The ionisation energy of SiO2 (rutile) was to be brought to 8.27 eV, within 0.01 eV, by choosing the thickness of a film with (001) faces. Each run used HSE06@PBE in GPAW. The geometries came from an earlier relaxation with PBE. Runs were possible only at 4, 8.1, 12.1 and 16.2 Å.

At 4 Å, the first run gave 8.42 eV.

An initial value above the target, obtained at the limit of the range, left settings on only one side to try. Next was 8.1 Å: 8.27 eV. The result fell inside the tolerance, so no further runs were made. The search took two runs.